The volume per atom of LiZnSb (P6_3mc) as a function of pressure

At what pressure is the volume per atom of LiZnSb (P6_3mc) equal to 20.20 Å³, within 0.10 Å³? We settle this with PBE+D3 calculations in SIESTA. Only the settings 0, 1.5, 3 and 6 GPa can actually be computed here.

A first run at 0 GPa comes out at 20.41 Å³. So far the result is too high. We know that pressure lowers the volume per atom. That points us to 3 GPa, and this run gives 19.32 Å³. Since 0 GPa and 3 GPa bracket the target, the next run is at 1.5 GPa, between them, and gives 19.81 Å³. The results for the neighbouring settings 0 GPa and 1.5 GPa bracket 20.20 Å³, but both fall outside the tolerance. The nearest is 0 GPa, at 20.41 Å³. If we interpolate in a straight line, the target sits at about 0.5 GPa.